For TiN (rock salt), the aim is to find the biaxial strain in the (001) plane at which the in-plane stress becomes -8.408 GPa, within 2.000 GPa. This was done with LDA, using VASP 6.6.1. I should say that runs are possible at -2, -1, +1 and +2 % and at nothing in between.

Starting at +1 %, the result was 7.460 GPa.

Up to now the value is too high. It is known that more stretching needs more tensile stress. Following that, the search moves on to -1 %, where the result is -8.521 GPa.

This result is close enough to -8.408 GPa, so no further runs are needed. The search took two runs in total.